Using r2SCAN in the unnamed plane-wave code, the density is calculated for one candidate after another, in order to find which of 11 crystals of four elements reaches 4.289 g/cm³ within 0.200 g/cm³.

The following table gives the mean atomic mass of all candidates, as known beforehand.

```
candidate           mean atomic mass (u)
LiLuRhSb (F-43m)                   101.6
Li2TiWO6 (P4/m)                     34.2
Ba2FeBiO6 (Fm-3m)                   63.5
Co2Ni2SiGe3 (P1)                    60.2
CuSeCN (R3m)                        42.1
CsK3Na4Se4 (P-43m)                  54.8
LaFeAsO (P4/nmm)                    71.4
Ga3CuP2S2 (P-4m2)                   49.8
Ba2HfRuO6 (P4/mmm)                  65.0
Ba2NbPbO6 (Amm2)                    67.1
Zr2Si3GeO12 (P2)                    29.5
```

Since earlier results for crystals of four elements show that a higher mean atomic mass mostly accompanies a higher density, this relation serves as a guide in choosing among the candidates.

1. The first candidate is Zr2Si3GeO12, whose density comes out as 3.285 g/cm³.
2. As the value falls short of the target, the next candidate should have a higher mean atomic mass. This is CuSeCN, at 42.1 u, which gives 3.580 g/cm³.
3. A straight line through the last two results puts the target at a mean atomic mass of about 72.4 u. Of the crystals left, LaFeAsO comes nearest, with 71.4 u. It gives 6.889 g/cm³.
4. The last two results, joined by a straight line, point to a mean atomic mass of about 48.4 u. The nearest candidate left is Ga3CuP2S2 (49.8 u), which gives 4.258 g/cm³.

As this agrees with the target value of 4.289 g/cm³ within the tolerance, this crystal is the one sought.